Calculations in VASP with PBEsol are used here. They should find the share of Li replaced by Na at which LiH (rock salt) reaches a transverse speed of sound of 3.94 km/s, within 0.09 km/s. Only a limited set of settings is available. It consists of 0, 25, 75 and 100 %.

First try: 100 %. This gives 3.75 km/s.

The first run used the setting at one end of the range. Its result was too low. Only settings on one side remain, so 25 % comes next. It gives 5.70 km/s.

Results at 25 % and 100 % bracket the target. We try 75 %, which lies between them, and get 4.20 km/s.

At this point the search stops. Neither 75 % nor 100 % is within the tolerance, although 3.94 km/s lies between their results. The two are neighbours. Closest is 100 %, with 3.75 km/s. Interpolating linearly gives about 89 % for the target.

For reference, every run is listed below in sequence.

```
share replaced (%),transverse speed of sound (km/s)
100,3.75
25,5.70
75,4.20
```